# Searching crystals of space group C2/m that contain oxygen for a target band gap

Which of 13 crystals of space group C2/m that contain oxygen has a band gap of 2.982 eV, within 0.100 eV? The band gap is calculated with PBEsol in ABINIT, one candidate at a time. Earlier calculations provide these formation energies for the candidates:

| candidate | formation energy (eV/atom) |
|---|---|
| Y2Ti2O7 | -3.4145 |
| NaLi3Cr2O8 | -2.0369 |
| Ta2SO4 | -2.2465 |
| HfTiSn2O8 | -2.5145 |
| ScInO3 | -2.5509 |
| Ga2O3 | -1.9326 |
| LiNbO3 | -2.5877 |
| CaZnO2 | -2.1841 |
| Si3SnO8 | -2.4310 |
| Li3Co2CuO6 | -1.3960 |
| Ge3SnO8 | -1.7007 |
| Al2Ga2GeO8 | -2.3496 |
| Na2MgGeO4 | -2.0208 |

Earlier results for crystals of space group C2/m that contain oxygen show that a higher formation energy mostly goes with a smaller band gap. This guides the choice. The first run, on Ge3SnO8, yields 1.212 eV. The value falls short of the target, which points to a lower formation energy. Si3SnO8, with -2.4310 eV/atom, gives 3.336 eV. By a linear estimate from the last two results, the target lies near a formation energy of -2.3093 eV/atom. The closest candidate left is Al2Ga2GeO8 (-2.3496 eV/atom), which yields 3.023 eV. With this result, the crystal sought is found after three runs.